This section looks for the pressure at which TiNiSi4 (Amm2) has a lattice parameter c of 12.4683 Å. A deviation of 0.0300 Å is allowed. The calculations use r2SCAN in VASP 6.6.1. The calculations can only be done at 0, 2.5, 5 and 7.5 GPa.

At 7.5 GPa, the first run gives 12.1784 Å. So far the result is too low. Since pressure usually shortens the lattice parameters, the next setting should be 2.5 GPa. The run with 2.5 GPa gives 12.4011 Å. A straight line through the last two runs reaches the target at about 1.0 GPa. The nearest available setting is 0 GPa. It gives 12.5435 Å. The target of 12.4683 Å cannot be met with the available settings. It lies between the results of the neighbours 0 GPa and 2.5 GPa. Both results are outside the tolerance. The nearest is 2.5 GPa, at 12.4011 Å. The target would be reached at about 1.3 GPa on a straight line between them.